The workflow calculates the volume per atom of 13 crystals of space group P2/m, one at a time. It stops when a result lies within 0.50 Å³ of 14.28 Å³. The calculations use MACE-MPA-0 in MACE. Each candidate's mean atomic mass is available before the search starts. The values are as follows.

```
candidate    mean atomic mass (u)
ZrPtAs2Cl2                     85
YScAlN3                        34
Al5In                          42
Co3Ni                          59
CoCuPt2                       128
LiGa2Ag                        64
YSc2InN4                       44
TaNb7P8                        67
Co2AgPd                        83
Al2CoCu                        44
Zn2GaAgO4                      47
Cd2Sn4Se3S3                    86
La4Se3O3                       84
```

In earlier results for crystals of space group P2/m, the mean atomic mass and the volume per atom mostly rise together. Candidates with a higher mean atomic mass are therefore expected to have a larger volume per atom. This guides the choice.

La4Se3O3 is calculated first. It gives 23.16 Å³. Since the value is too high, the next crystal needs a lower mean atomic mass. YScAlN3 has a mean atomic mass of 34 u. Its calculated value is 11.61 Å³. From the two latest results, a linear estimate puts the target at a mean atomic mass of 46 u. The next candidate is Zn2GaAgO4, whose mean atomic mass is 47 u. The calculation gives 11.81 Å³. The value falls short of the target. A crystal with a higher mean atomic mass is chosen next: Co3Ni, at 59 u. It gives 10.88 Å³. The result for Co3Ni moved away from the target, against the rule of thumb. So the mean atomic mass is not all that counts. The search continues. Since the value is too low, the next crystal needs a higher mean atomic mass. Co2AgPd has a mean atomic mass of 83 u. Its calculated value is 14.00 Å³. This crystal is the one that was looked for. The search ends here.